This section looks for the pressure that brings the density of Si2Ge5Sn (R3m) to 4.87 g/cm³ within 0.02 g/cm³. Each run is a PET-OMat-S calculation in UPET. Calculations are limited to this set: 0, 1.5, 3 and 4.5 GPa.

The first setting is 0 GPa, which gives 4.57 g/cm³. We know that pressure raises the density. With the current value too low, that points towards 3 GPa, and the run there gives 4.79 g/cm³. From the last two runs, a linear estimate puts the target at roughly 4.1 GPa. We run at 4.5 GPa, as close as we can get, and obtain 4.88 g/cm³. This is within the tolerance of the target, so the search stops here.